Looking for the biaxial strain in the (0001) plane that puts the volume per atom of ScGe2SbTe5 (P3m1) at 29.9 Å³ to within 0.1 Å³, using rev-vdW-DF2 calculations in VASP. The available settings are limited to 0, +1, +2 and +3 %, and the answer must be sought among these.

At 0 % the first run comes out at 29.2 Å³. The value so far is too low. Since stretching a crystal usually gives it more volume, the next run uses +2 %, which gives 29.8 Å³. That is within the tolerance, so the search stops here after two runs.